Searching crystals that contain barium for a target band gap

This search goes through 11 crystals that contain barium one at a time, calculating the band gap with HSE06@PBE in GPAW, until one reaches 5.222 eV within 0.200 eV. The geometries used here come from an earlier relaxation with PBEsol. Each candidate's mean atomic mass, already known, is given below.

```
candidate            mean atomic mass (u)
Ba2SeO (P4/mmm)                      92.4
Ba2LaAg5Te6 (C2/m)                  122.8
BaLi2Ta2O7 (I4/mmm)                  52.1
BaZrAl2O6 (Imm2)                     37.9
BaCSNCl (P2_1/m)                     46.2
BaBeTe2 (R-3m)                      100.4
BaMoO4 (I4_1/a)                      49.5
Ba2PI (R-3m)                        108.1
Ba4S3O (Pm-3m)                       82.7
Ba2SrF6 (P-3m1)                      52.9
Ba4HfO6 (R-3c)                       74.9
```

The choice is guided by earlier results for crystals that contain barium: in these, a higher mean atomic mass usually comes with a smaller band gap. First up is BaLi2Ta2O7: its band gap comes out at 4.026 eV. The value is too low, so the next candidate, BaZrAl2O6, has a lower mean atomic mass (37.9 u). It yields 5.251 eV. This meets the target of 5.222 eV, so it is the crystal in question.